### Selecting from crystals that contain strontium by formation energy

Question: which of 8 crystals that contain strontium has a formation energy of −0.4724 eV/atom, within 0.0900 eV/atom? The formation energy is calculated one candidate at a time with rMS-RPBEl in VASP.

From earlier calculations, the volume per atom of each candidate is known:

| candidate | structure | volume per atom (Å³) |
|---|---|---|
| Sr3ZnO | Pm-3m | 28.9 |
| SrCuAuGe2 | I-4m2 | 20.2 |
| SrVO3 | cubic perovskite | 11.7 |
| SrTaO3 | cubic perovskite | 13.4 |
| SrCuAgGe2 | I-4m2 | 20.3 |
| Sr2ScRuO6 | Fm-3m | 13.2 |
| SrPbO3 | cubic perovskite | 15.9 |
| Sr2SiO4 | I4/mmm | 12.5 |

In earlier results for crystals that contain strontium, volume per atom and formation energy mostly rise together: a larger volume per atom goes with a higher formation energy. The next candidate is chosen on that basis.

Run 1, SrCuAgGe2: −0.3507 eV/atom. To bring the value down, SrCuAuGe2 is chosen for its smaller volume per atom (20.2 Å³). Result: −0.4628 eV/atom. This crystal meets the target within the tolerance. The search stops here.